Which biaxial strain in the (100) plane gives RuWO4 (Cmmm) the wanted volume per atom

This search finds the biaxial strain in the (100) plane that gives RuWO4 (Cmmm) a volume per atom of 10.79 Å³, within 0.02 Å³. Each run is a PBE calculation in VASP 6.6.1. Calculations are available only at -2.25, -1.5, -0.75 and 0 %.

Starting at -0.75 %, the value is 10.94 Å³. The value so far is too high. Since stretching a crystal usually gives it more volume, the next run uses -2.25 %, which gives 10.67 Å³. The linear estimate from the last two runs is about -1.58 %. The closest setting available is -1.5 %, which gives 10.80 Å³. This is within the tolerance, so the search ends.